At what biaxial strain in the (001) plane does Pt (fcc) have an in-plane stress of -3.557 GPa, within 0.700 GPa? This is determined by calculation, using r2SCAN in the unnamed plane-wave code. Runs are limited to -3, -1.5, +1.5 and +3 %, and no intermediate settings are available.

Starting at +3 %, the value obtained is 4.145 GPa. Because more stretching needs more tensile stress, a value that is too high points towards -1.5 %. That setting is run next and yields -3.575 GPa. That lies within tolerance, and no further runs are needed. By interpolation between the runs, the value would be exactly -3.557 GPa at roughly -1.49 %.